# Which of the crystals that contain aluminium comes closest to a target elastic constant C33?

Calculations with PBE in VASP 6.6.1, one candidate at a time, are used to find which of 10 crystals that contain aluminium has an elastic constant C33 of 116.9 GPa, within 10.0 GPa.

Before the search, we gather the formation energy of each candidate from earlier calculations into a table.

| candidate | structure | formation energy (eV/atom) |
|---|---|---|
| Y2ScAlN4 | R3m | -1.49 |
| Al3RhIr2 | P4/mmm | -0.99 |
| Al2CuAgO4 | P-6m2 | -2.03 |
| AlNiCu2 | P3m1 | -0.12 |
| Al2CuAgS4 | I-4 | -0.78 |
| Al2CuRu | P4/mmm | -0.51 |
| Al2Ga3Sb2As3 | I-4m2 | -0.27 |
| AlH3 | R-3c | 0.00 |
| Al5InP6 | P31m | -0.56 |
| Al2AsP | R-3m | -0.27 |

Since earlier results for crystals that contain aluminium show the elastic constant C33 mostly falling as the formation energy rises, we choose candidates with this in mind.

Starting with Al2AsP, we find an elastic constant C33 of 147.1 GPa. We are above the target, so we move to AlNiCu2, with a higher formation energy of -0.12 eV/atom. Its result is 262.7 GPa. This goes against our rule of thumb: AlNiCu2 lies further from the target. Clearly the formation energy does not decide everything, and the search goes on. We are above the target, so we move to AlH3, with a higher formation energy of 0.00 eV/atom. Its result is 112.8 GPa. Since this crystal meets the target, the search is finished after three runs.